Target minimum direct gap of Sr2MgNb2PbO9 (P-3m1): determination of the pressure

The pressure is sought at which Sr2MgNb2PbO9 (P-3m1) has a minimum direct gap of 3.260 eV within 0.010 eV. Each run is a PBEsol calculation in Quantum ESPRESSO. All calculations use structures relaxed earlier with PBE. Settings other than 0, 5, 10, 15 and 20 GPa are not available.

A first run at 5 GPa yields 3.067 eV.

The value is too low. With only one run, the direction is unknown, so 0 GPa is tried next and gives 2.991 eV.

The last two runs, joined by a straight line, reach the target at about 17.7 GPa. The run at 20 GPa, the nearest setting, yields 3.255 eV.

The target 3.260 eV is met within the tolerance, which ends the search after three runs.